The aim is the share of Si replaced by Ge at which Si3N4 (I-43d) has a lattice parameter a of 6.63 Å, to within 0.02 Å. Calculations use PBEsol in VASP. The choice is limited to 0, 16.7, 50, 83.3 and 100 %, since calculations are possible at these settings and at no others.

First, 0 %: the run gives 6.46 Å. The opening run, at the extreme setting, gave a value below the target. That leaves settings on a single side, and 50 % came next, with a result of 6.63 Å. Since the result is within the tolerance, the search ends.